At which biaxial strain in the (111) plane does the maximum atomic spin moment of MnCo2Si (Heusler) reach 3.110 μB, within 0.004 μB? Calculations with r2SCAN in the unnamed code answer this. Calculations are available only at the following settings: -2, -1, 0, +1 and +2 %.

At 0 %, the result is 3.153 μB.

Since the result is too high and one run cannot tell the direction, a second run follows at −1 %. It gives 3.131 μB.

The last two runs, joined by a straight line, point to about −2.0 %. The run at −2 %, the nearest setting, gives 3.110 μB.

The search is complete, since the result now meets the target of 3.110 μB within the tolerance. It used three runs.